The maximum zone-centre phonon frequency without LO shift of 10 crystals that contain titanium is computed candidate by candidate at the MACE-MPA-0 level in MACE until a value of 592.4 cm⁻¹ within 20.0 cm⁻¹ is obtained. Values of the volume per atom from earlier calculations are given below for all candidates.

```
candidate	structure	volume per atom (Å³)
Zr2TiNbO8	C2/m	12.444
HfTiGeO6	P3m1	9.849
TiInN2	C2/m	11.427
Ti2Pb2P3Cl3	P-6m2	21.585
Ti2Ta2CN	Pm	13.156
Ti4Pd3Ir	P4/mmm	15.608
CaTi2SnO6	Fm-3m	12.053
Ti4Cu3Ir	P4/mmm	14.633
TiNbRu2	Pmma	15.364
Zr2HfTiN4	Pmm2	11.506
```

Among crystals that contain titanium, a lower maximum zone-centre phonon frequency without LO shift has mostly been found together with a larger volume per atom in earlier work. The selection is guided accordingly.

For Ti4Cu3Ir, chosen as the starting candidate, the maximum zone-centre phonon frequency without LO shift is found to be 250.8 cm⁻¹. A smaller volume per atom is sought next because the value is too low, and HfTiGeO6, with a volume per atom of 9.849 Å³, gives 580.0 cm⁻¹. With this value, the target of 592.4 cm⁻¹ is reached, and this crystal was taken as the answer after two runs.